We want the longitudinal speed of sound of SrTe (rock salt) to be 3.824 km/s, within 0.030 km/s, and vary the share of Te replaced by Se to get there. The calculations use PBE in CP2K. The calculations are limited to 0, 25, 50, 75 and 100 %, and no other settings are possible.

The first run, at 0 %, gives 3.711 km/s. First run: extreme setting, value too low. Only the settings on one side remain, so 50 % comes next. Result: 3.933 km/s. Drawing a straight line through the last two points puts the target near 25 %. We run at 25 %, the closest setting, and get 3.814 km/s. The result falls within the tolerance. No further runs are needed.